Aim: find the uniaxial strain along z at which CuAu (P4/mmm) has a volume per atom of 15.16 Å³, within 0.03 Å³. Calculations with PBE in the unnamed plane-wave code. The calculations can be done at -3, -2.5, -2, -1.5, -1, -0.5, 0, +0.5, +1, +2 and +2.5 % and at no other settings.

Starting at -1 %, the result is 14.86 Å³. So far the value is too low. The next run uses -0.5 %, chosen because stretching a crystal usually gives it more volume. It gives 14.93 Å³. A linear estimate gives about +1.14 %. Run at +1 %, nearest possible: 15.16 Å³. That meets the target 15.16 Å³ within tolerance. Search stopped after three runs.